Matching a set effective hole mass among crystals that contain magnesium

Among 12 crystals that contain magnesium, the search looks for an effective hole mass of 0.598 mₑ, within 0.020 mₑ. Each candidate is calculated in turn with GLLB-SC in GPAW. All crystal structures had first been relaxed with PBE. Earlier calculations give the following minimum direct gap for the candidates.

```
candidate,minimum direct gap (eV)
Mg3Cd5Te8 (Amm2),2.16
Mg3Te2Se (P6_3mc),3.86
Mg2ZrTiS6 (R3),2.37
MgGeP2 (I-42d),2.61
MgZnCdS3 (P3m1),3.08
MgZn2Cd3S6 (P3m1),2.78
Mg3Zn2Be3S8 (C2/m),3.21
MgSiP2 (I-42d),2.53
Ba2MgF6 (P-3m1),10.97
Mg2Zn2SeS3 (Amm2),3.78
MgO (rock salt),7.92
MgZnPbS3 (Imm2),2.53
```

Among crystals that contain magnesium, a larger minimum direct gap has mostly gone with a larger effective hole mass in earlier results, and the choice follows this.

MgSiP2 is run first and yields 0.391 mₑ. The result falls short, so the search moves to a larger minimum direct gap: Mg2Zn2SeS3 (3.78 eV) yields 0.591 mₑ. This is the crystal that was sought, and the search ends.